**Finding the pressure at which SnPbPF (Amm2) reaches a given Fermi velocity**

Consider SnPbPF (Amm2). Calculations with LDA in GPAW 26.7.0 are used to find the pressure at which its Fermi velocity equals 5.56 ×10⁵ m/s, to within 0.03 ×10⁵ m/s. The crystal structures used here had been relaxed beforehand with another method, PBEsol. Runs are available only at 0, 1, 2 and 4 GPa, and no intermediate settings may be used.

The first run, at 0 GPa, gives 5.32 ×10⁵ m/s. The value from the first run, made at an extreme setting, is too low. Because no setting lies further out on that side, the search must turn toward the others, and the next run, with 1 GPa, gives 5.55 ×10⁵ m/s. Since this is close enough to the target of 5.56 ×10⁵ m/s, no further runs are needed.